The aim is to identify, among 15 crystals of space group P3m1 that contain nitrogen, a crystal with a density of states near the Fermi level of 0.52 states/eV per atom within 0.02 states/eV per atom, calculating the density of states near the Fermi level of one candidate after another with PBEsol in the unnamed code. For each candidate the mean nearest-neighbour distance is already known from earlier calculations, and these values are collected in the following table.

```
candidate  mean nearest-neighbour distance (Å)
Nb2V2CN3                                 2.110
Hf2NbCN2                                 2.221
VFe2N3                                   1.825
Ta2W2CN3                                 2.181
AlSbAsN                                  2.156
TiCoN2                                   1.897
ZrTiVN3                                  2.117
ZrHfNbN3                                 2.222
Nb2WCN2                                  2.187
AlB3As3N                                 1.949
TiNb2CN2                                 2.163
V2WCN2                                   2.086
RuW3N4                                   1.990
Ta2WCN2                                  2.190
W3MoN4                                   1.983
```

Within crystals of space group P3m1 that contain nitrogen, previous results suggest that a larger mean nearest-neighbour distance usually comes with a lower density of states near the Fermi level, so the mean nearest-neighbour distance serves as a guide.

First to be calculated is ZrHfNbN3, which comes out at 0.34 states/eV per atom.

To bring the result up, a crystal with a smaller mean nearest-neighbour distance is needed, and V2WCN2, with a mean nearest-neighbour distance of 2.086 Å, gives 0.24 states/eV per atom.

The rule of thumb fails for V2WCN2, whose result lies further from the target than before. Evidently the mean nearest-neighbour distance is not the only factor, and the search proceeds. As the result is too low, the search moves to a smaller mean nearest-neighbour distance and takes AlB3As3N (1.949 Å), which comes out at 0.27 states/eV per atom.

That is too low, so a crystal with a smaller mean nearest-neighbour distance is chosen next: VFe2N3, whose mean nearest-neighbour distance is 1.825 Å. It gives 0.73 states/eV per atom.

The last two results, taken on a straight line, point to a mean nearest-neighbour distance of about 1.882 Å, so TiCoN2 is chosen, whose mean nearest-neighbour distance of 1.897 Å is closest among those left. It gives 0.51 states/eV per atom.

The result lies within the allowed deviation from the target, and this crystal ends the search.